### Setting the volume per atom of Ni2SiGe (Pmm2) by adjusting the share of Ni replaced by Ir

Problem: find the share of Ni replaced by Ir for which the volume per atom of Ni2SiGe (Pmm2) is 13.2 Å³, within 0.1 Å³. Method: calculations with PBE, carried out in VASP. Calculations can only be carried out at the following settings: 0, 25, 50, 75 and 100 %.

At 50 %, the first calculation gives 13.6 Å³. Since the result is too high and one point alone does not give a direction, a second run follows at 100 %. The result is 14.5 Å³.

The linear estimate from the last two runs is about 28 %. The closest setting we can use is 25 %, and there the result is 13.2 Å³. No more runs are needed, since this result is within the tolerance of the target.